### Finding the biaxial strain in the (100) plane that gives CaYPS (P4/mmm) a set volume per atom

Goal: a volume per atom of 21.72 Å³ ± 0.04 Å³ for CaYPS (P4/mmm), by varying the biaxial strain in the (100) plane. Calculations: PBEsol, SIESTA. The available settings are -2.4, -1.6, -0.8 and 0 %, and no others.

Start at 0 %, which gives 22.22 Å³.

Because stretching a crystal usually gives it more volume, a value that is too high calls for -1.6 %. Result: 21.74 Å³.

This matches 21.72 Å³ within the tolerance. The search ends after two runs.